This page follows a search among 10 crystals of space group P-3m1 for a basal-plane lattice thermal conductivity at 300 K of 5.7 W/(m K), within 0.7 W/(m K). Each candidate gets its own PBEsol calculation in VASP.

The table below lists the Debye temperature of each candidate from earlier calculations.

\begin{tabular}{lr}
\hline
candidate & elastic Debye temperature (K) \\
\hline
Lu2InN3 & 449.30 \\
AlIn2N3 & 588.49 \\
Y2O3 & 426.22 \\
Ca2MgSe3 & 340.43 \\
NaLi2LaSb2 & 297.72 \\
CaMg2N2 & 714.47 \\
Ca3Sb2 & 219.58 \\
Sc2AlN3 & 916.33 \\
BaCa2Sb2 & 204.60 \\
Al2GaN3 & 966.44 \\
\hline
\end{tabular}

For crystals of space group P-3m1, earlier results link a higher Debye temperature to a higher basal-plane lattice thermal conductivity at 300 K in most cases, and we pick candidates accordingly. Our first calculation, for BaCa2Sb2, yields 2.5 W/(m K). The value falls short, and NaLi2LaSb2 (Debye temperature 297.72 K, which is higher) comes next, giving 4.5 W/(m K). A straight line through the last two results puts the target at a Debye temperature of about 353.59 K. Of the crystals left, Ca2MgSe3 comes nearest, with 340.43 K. It gives 6.1 W/(m K). This crystal meets the target of 5.7 W/(m K), so the search ends after three runs.